Which of 11 crystals that contain vanadium has an elastic constant C11 of 219 GPa, within 10 GPa? We calculate the elastic constant C11 for one candidate at a time, with SevenNet-l3i5 in SevenNet. Earlier work gives us the formation energy for all candidates. The table collects them.

| candidate | structure | formation energy (eV/atom) |
|---|---|---|
| TiTaVC3 | P3m1 | -0.69 |
| V6AlAs | Pm-3 | -0.30 |
| HfNb2V2N5 | I4mm | -1.10 |
| Ti4VCN4 | R3m | -1.44 |
| VMn2 | P6_3/mmc | -0.19 |
| V2MnRu | P4/mmm | -0.34 |
| VWC | P3m1 | -0.27 |
| V6FeAu | Pm-3 | -0.08 |
| V2N | I4_1/amd | -0.92 |
| V3Mo | P4/mmm | -0.06 |
| V2ZnAl | P4/mmm | -0.12 |

Among crystals that contain vanadium, a higher formation energy mostly goes with a lower elastic constant C11, as earlier results show. This guides our next pick.

HfNb2V2N5 goes first. It gives 415 GPa. We need a lower value, so we move to a higher formation energy. V6AlAs has -0.30 eV/atom and gives 222 GPa. This is the crystal we are looking for, so the search ends.